# Finding the biaxial strain in the (001) plane that sets the strain normal to the plane of Nb5C2N3 (Immm)

For Nb5C2N3 (Immm) we seek the biaxial strain in the (001) plane that brings its strain normal to the plane to 2.58 %, allowing a tolerance of 0.20 %. The calculations are run with PBE in VASP. The settings at which a run can be made are -2.4, -1.2, +1.2 and +2.4 %, and none besides.

Starting at +1.2 %, the result is -1.01 %. Our value is too low at this stage. Since a crystal that is stretched in a plane usually gets thinner across it, the next setting to try is -2.4 %, and it gives 2.47 %. This is within the tolerance, so the search stops here.